Searching crystals of three elements for a crystal with a given longitudinal speed of sound

Among 9 crystals of three elements, the search looks for one with a longitudinal speed of sound of 9.76 km/s, within 0.20 km/s. Each candidate is calculated separately with LDA in GPAW 26.7.0.

For all candidates, the mean atomic mass is known beforehand:

```
candidate             mean atomic mass (u)
MgHgS2 (P-4m2)                        72.3
Si3SnO8 (Pmmm)                        27.6
Al3AsP2 (P3m1)                        36.3
Al2SbAs (R3m)                         62.7
Al4AsP3 (Pmm2)                        34.5
LaPd2Pb (P4/mmm)                     139.7
TiTaNb2 (Heusler)                    103.7
YCdPb (half-Heusler)                 136.2
HfNbN2 (P4/mmm)                       74.9
```

Among crystals of three elements, a higher mean atomic mass mostly goes with a lower longitudinal speed of sound, according to earlier results. This guides the choice of candidates.

Calculation of Al2SbAs comes first and gives 5.18 km/s. With the value too low, Si3SnO8 follows, with a lower mean atomic mass of 27.6 u. It yields 9.74 km/s. With this value inside the tolerance, the crystal is the one sought, and the workflow finishes after two runs.